Which of 14 crystals that contain vanadium has a density of 10.810 g/cm³, within 0.300 g/cm³? Calculations with MACE-MPA-0 in MACE, one candidate at a time, can find out. Already on hand for all candidates is the mean atomic mass, given below.

```
candidate	structure	mean atomic mass (u)
Cs4VBiCl12	R-3m	67.6
Zr3HfV2N6	P-3m1	53.2
VSi	Cmmm	39.5
VSi4SnC4	Imm2	33.0
V2Ga2CoRe3	R3m	107.4
K4VSbO6	P3	35.4
VFeB	P-62m	39.2
V3Ir	Pm-3n	86.3
La2TiVO6	P4/mmm	47.3
V4ZnC3	P6_3/mmc	38.1
V2MnFe	P4/mmm	53.2
LaGdV2O6	P4/mmm	49.4
HfVSe4	Pc	90.9
ZrV2Si2	I4/mmm	49.9
```

Previous results offer a hint for crystals that contain vanadium: where the mean atomic mass is higher, the density is mostly higher too.

1. First up is Zr3HfV2N6, with a result of 7.831 g/cm³.
2. To bring the value up, a crystal with a higher mean atomic mass is chosen: V3Ir, at 86.3 u. It gives 10.668 g/cm³.

This crystal fits, and the search ends here.